### Adjusting the thickness of a hydrogen-capped film with (111) faces to reach a target minimum direct gap in C (diamond)

The question was at which thickness of a hydrogen-capped film with (111) faces the minimum direct gap of C (diamond) comes to 2.552 eV, within 0.020 eV. I answered it by calculations with PBE in GPAW 26.7.0. Only the settings 4.1, 10.3, 16.5 and 22.7 Å can be run, and no values in between.

At 4.1 Å, the first calculation gave 3.033 eV. With the extreme setting of the first run giving too high a result, every remaining candidate lay on a single side of it. Of these, 16.5 Å was tried next, and the calculation returned 2.631 eV. Since the last step helped but did not go far enough, I continued to 22.7 Å, which gave 2.556 eV. With this result the target is met within the tolerance, after three runs.